The biaxial strain in the (0001) plane that brings the volume per atom of Te (P3_221) to 32.453 Å³ ± 0.020 Å³ is sought, using PET-OMat-S+D3(BJ) in UPET 0.3.1. Permitted settings for the runs are -2.25, -1.5, -0.75 and 0 %. Intermediate values are not available.

Starting at 0 % gives 32.734 Å³. Stretching a crystal usually gives it more volume. As the value is too high, -0.75 % is the next setting to try. It gives 32.606 Å³. A straight line through the last two runs reaches the target near -1.65 %. The nearest available setting, -1.5 %, gives 32.456 Å³. This is close enough to 32.453 Å³. The search is complete.